A screen of point defects in crystals that contain selenium for a target gap between filled and empty levels

The target is a gap between filled and empty levels of 0.310 eV, within 0.060 eV. The candidates are 15 point defects in crystals that contain selenium. One candidate at a time is calculated with HISS in the unnamed plane-wave code.

The following table shows the distance to the site's neighbours for each candidate. The values come from earlier calculations.

```
candidate     crystal structure                      defect  mean distance to neighbours (Å)
PbSe2                    I4/mcm   S-doped, cell of 24 atoms                            2.214
CdAg2SnSe2S2               Fmm2   O-doped, cell of 32 atoms                            2.267
Sc2Se3                      R-3  Sn-doped, cell of 40 atoms                            2.797
Zn3Hg2Se5                   R3m  Cd-doped, cell of 30 atoms                            2.639
Cd5HgSe5S                    R3  Mg-doped, cell of 24 atoms                            2.559
Cu3PSe4                   I-42m  Mo-doped, cell of 40 atoms                            2.364
CuAgHgSiSe4                 I-4  Bi-doped, cell of 32 atoms                            2.832
SnPb3Se4                 Pmn2_1  Ge-doped, cell of 32 atoms                            3.011
MgSe                zinc blende   S-doped, cell of 54 atoms                            2.477
InCuSe2                   I-42d                      10% Sb                            2.752
GaCuSe2                   I-42d   W-doped, cell of 32 atoms                            2.446
InAgSe2                   I-42d   S-doped, cell of 40 atoms                            2.525
Ag2HgSiSe2S2                 C2   O-doped, cell of 32 atoms                            1.575
Bi2SeO2                  I4/mmm  Si-doped, cell of 25 atoms                            3.536
CdHg2Se2S                Cmc2_1  Te-doped, cell of 36 atoms                            2.766
```

Earlier results for point defects in crystals that contain selenium show a trend. Those with a larger distance to the site's neighbours mostly have a smaller gap between filled and empty levels. This guides the choice of candidate.

Candidate one is O-doped Ag2HgSiSe2S2. The calculated value is 1.662 eV. This is above the target. The next candidate should have a larger distance to the site's neighbours. The choice is S-doped PbSe2 (2.214 Å), which gives 0.459 eV. The linear estimate from the last two results is a distance to the site's neighbours of roughly 2.293 Å. O-doped CdAg2SnSe2S2, with 2.267 Å, is the closest of those left, and its result is 1.268 eV. The step to O-doped CdAg2SnSe2S2 went the wrong way. The rule of thumb does not always hold. The distance to the site's neighbours is one factor among others. To bring the value down, a crystal with a larger distance to the site's neighbours is needed. Cd-doped Zn3Hg2Se5, with 2.639 Å, gives 1.077 eV. The target is lower. Hence Ge-doped SnPb3Se4 is tried, whose distance to the site's neighbours is larger at 3.011 Å. Its value is 0.300 eV. This crystal meets the target of 0.310 eV. The search ends here.